## The formation energy of crystals that contain molybdenum and the search for a target value

We searched 10 crystals that contain molybdenum for one with a formation energy of −0.55 eV/atom, within 0.05 eV/atom. Each candidate was calculated in turn with PET-OMat-S in UPET. Earlier calculations give the mean nearest-neighbour distance of every candidate. These values are listed below.

\begin{tabular}{lr}
\hline
candidate & mean nearest-neighbour distance (Å) \\
\hline
Zr3MoN4 (Cmmm) & 2.2566 \\
Li7Mo (Fm-3m) & 2.9401 \\
MoSiGe (Fdd2) & 2.5772 \\
NbMo (R-3m) & 2.7462 \\
VMoSi2Ge2 (F222) & 2.5397 \\
Zr3CrMo4N8 (P3m1) & 2.1949 \\
Hf2NbMo3N6 (P-62m) & 2.2054 \\
TiCrMo2B4 (Amm2) & 2.0473 \\
AlMoSi (P3\_212) & 2.5875 \\
Ti4MoAs4C (P3m1) & 2.4904 \\
\hline
\end{tabular}

The choice of candidates followed a trend from earlier results for crystals that contain molybdenum. In these, the mean nearest-neighbour distance and the formation energy mostly rise together. The first candidate is AlMoSi. Its formation energy is −0.40 eV/atom. The result exceeds the target. Ti4MoAs4C, with its smaller mean nearest-neighbour distance of 2.4904 Å, gives −0.54 eV/atom. This is the crystal that was sought.